Which crystal should we pick? The candidates are 13 crystals of space group R3m. The goal is a bulk modulus of 35 GPa, within 4 GPa. We compute the bulk modulus of each candidate separately, with PBE in VASP. We already know the volume per atom of every candidate from earlier calculations. Here they are.

| candidate | volume per atom (Å³) |
|---|---|
| Si3C | 14.824 |
| Mg2AsCl | 27.366 |
| ScInN2 | 15.334 |
| Ti2Si3C5 | 11.569 |
| Al4GaSbAs4 | 24.876 |
| BaSrSO | 24.871 |
| NaAgBrCl | 24.390 |
| Zr2NiPtSn2 | 20.726 |
| CuSbSO | 17.721 |
| Mg2AsBr | 29.881 |
| Mg2AsI | 33.129 |
| Li7AgAuN3 | 11.793 |
| Ti2InNi2P | 15.721 |

Among crystals of space group R3m, a larger volume per atom mostly goes with a lower bulk modulus. This guides our choice.

We begin with Mg2AsI. Its calculated bulk modulus is 16 GPa.

Since the value is too low, a crystal with a smaller volume per atom is chosen next. This is Mg2AsBr, with 29.881 Å³, and it gives 21 GPa.

Draw a straight line through the last two results. It puts the target at a volume per atom of about 20.787 Å³. Of the candidates left, Zr2NiPtSn2 comes nearest, at 20.726 Å³. It gives 128 GPa.

A linear estimate from the last two results points to a volume per atom near 28.683 Å³. The closest remaining candidate is Mg2AsCl, with 27.366 Å³. Its result is 26 GPa.

A linear estimate gives a volume per atom of about 26.780 Å³. We choose Al4GaSbAs4, whose volume per atom of 24.876 Å³ is the closest remaining. The calculation gives 61 GPa.

So far, nothing fits. Our rule, applied to the results, narrows the volume per atom to the range from 24.876 Å³ to 27.366 Å³. We have no untried crystal in that range. The best we found was Mg2AsCl, at 26 GPa.